Among 15 crystals that contain antimony, a crystal with a transverse speed of sound of 2.81 km/s (tolerance 0.07 km/s) is sought. Candidates are calculated one after the other with PET-OMat-S using UPET. The mean nearest-neighbour distance of each candidate is known from earlier calculations and is listed in the following table.

| candidate | mean nearest-neighbour distance (Å) |
|---|---|
| Ga4SbAsP2 (R3m) | 2.44 |
| In3Au12Sb (Fmm2) | 2.95 |
| ZnAlSbS (R3m) | 2.44 |
| BaSrVSbO6 (F-43m) | 2.19 |
| LiSbTe2 (Imma) | 3.04 |
| AlIn4Sb4As (Imm2) | 2.77 |
| FeNiSb (half-Heusler) | 2.54 |
| MnNiSb6 (C2/m) | 2.58 |
| InAuPdSb (P3m1) | 2.78 |
| Ga4SbP3 (P-43m) | 2.44 |
| GaAlSb2 (Pmn2_1) | 2.69 |
| GaIn2Sb2P (P3m1) | 2.65 |
| GaIn3Sb4 (R3m) | 2.81 |
| Al6InSb7 (R3m) | 2.71 |
| Cu12Sn3Sb (Pmm2) | 2.62 |

The choice is guided by earlier results for crystals that contain antimony, in which the transverse speed of sound is mostly lower where the mean nearest-neighbour distance is larger. A first calculation is made for GaAlSb2, giving 2.44 km/s. Since the result is too low, a smaller mean nearest-neighbour distance is required. The candidate FeNiSb (2.54 Å) gives 1.89 km/s. The result for FeNiSb moved away from the target, contrary to the rule of thumb, so the mean nearest-neighbour distance is evidently not the only factor. The search is continued. Since the result is too low, a smaller mean nearest-neighbour distance is required. The candidate BaSrVSbO6 (2.19 Å) gives 2.95 km/s. Too high a value calls for a larger mean nearest-neighbour distance, and Ga4SbAsP2, with 2.44 Å, is calculated next, yielding 2.78 km/s. The crystal looked for is thus identified, its result matching the target of 2.81 km/s.